### SiO2 (I4_1/amd): finding the strain along [100] under uniaxial stress that gives a target maximum zone-centre phonon frequency without LO shift

The aim was a maximum zone-centre phonon frequency without LO shift of 957 cm⁻¹ for SiO2 (I4_1/amd), within 5 cm⁻¹, by varying the strain along [100] under uniaxial stress. Calculations used PBE in VASP 6.6.1. Only -2.4, -1.6, -0.8 and 0 % are available as settings for the runs.

We started at -1.6 %. This gives 948 cm⁻¹. Too low. The next run, at -2.4 %, shows which way to go: it gives 973 cm⁻¹. The search ended without a setting that meets the tolerance. The results for the neighbouring settings -2.4 % and -1.6 % bracket the target of 957 cm⁻¹, yet both miss it. -1.6 % comes closest, at 948 cm⁻¹. A linear fit between the two points crosses the target at about -1.89 %.